Which of 14 crystals that contain tantalum has a density of 6.1 g/cm³, within 0.3 g/cm³? To find out, we calculate the density with PBE in CP2K, one candidate at a time. The mean atomic mass of every candidate is already known:

```
candidate,structure,mean atomic mass (u)
TaAlCu2,P4mm,83.8
TaCo2,cubic Laves,99.6
Ta3N5,Imm2,76.6
TaNbO5,P2_1/m,50.6
TaW2MoN4,P3m1,87.6
Ca2LaTaO6,I4/m,49.6
YTaZnRe,F-43m,130.4
TaNbW,P3m1,152.6
Ta2Co3Ru3,Pmmm,105.2
RbTaO3,P4mm,62.9
TaVN2,P4/mmm,65.0
TaNb2CN2,Pm,67.8
ZrTaZnPt,P4mm,133.2
Cs2LuTa2O8,P4/mmm,71.6
```

Earlier results for crystals that contain tantalum offer a useful guide: those with a higher mean atomic mass mostly have a higher density as well.

The first candidate is Cs2LuTa2O8, with a density of 6.8 g/cm³.

The result is above the target, so we turn to a crystal with a lower mean atomic mass, namely TaVN2 (65.0 u), which gives 11.0 g/cm³.

TaVN2 breaks the rule of thumb. Its result lies further from the target, which shows that the mean atomic mass alone does not decide the outcome. To bring the value down toward the target, Ca2LaTaO6 was taken next for its lower mean atomic mass of 49.6 u. The result was 5.6 g/cm³.

A linear estimate from the last two results points to a mean atomic mass near 51.0 u. Of those still untested, TaNbO5 is closest at 50.6 u, and it comes out at 6.0 g/cm³.

This crystal fits the target of 6.1 g/cm³, and the search ends here.